# Finding the pressure that gives PH2SeC8F3 (P-1) a chosen effective hole mass

At which pressure does the effective hole mass of PH2SeC8F3 (P-1) reach 2.4 mₑ, within 0.1 mₑ? Calculations with LDA in VASP answer this. Relaxation of the structures was done separately, with HSE06+D3. Calculations are available only at 0, 1.5, 3 and 6 GPa.

A first run at 1.5 GPa yields 2.0 mₑ. The result lies below the target, and one run cannot tell which way to move. Trying 6 GPa gives 1.4 mₑ. By a straight line through the last two points the target lies at about -1.5 GPa. The run at 0 GPa, nearest to it, gives 2.6 mₑ. The target of 2.4 mₑ falls between the results for the adjacent settings 0 GPa and 1.5 GPa, and neither is within the tolerance. Interpolation gives about 0.5 GPa. Of the settings available, 0 GPa is closest, with 2.6 mₑ.